The task for Ga5As2P3 (R3m) is to find the biaxial strain in the (0001) plane that brings its mean nearest-neighbour distance to 2.402 Å, within 0.001 Å, using PBE calculations in VASP 6.6.1. Only -2.25, -1.5, -0.75 and 0 % are available as settings for the runs.

Starting point 0 % yields 2.407 Å. Because stretching a crystal usually moves its atoms apart, a value that is too high means stepping toward −1.5 %. Result: 2.396 Å. The target should fall at about −0.68 %, going by a straight line through the last two runs. −0.75 % is the nearest available choice and gives 2.402 Å. This meets the tolerance. Search finished.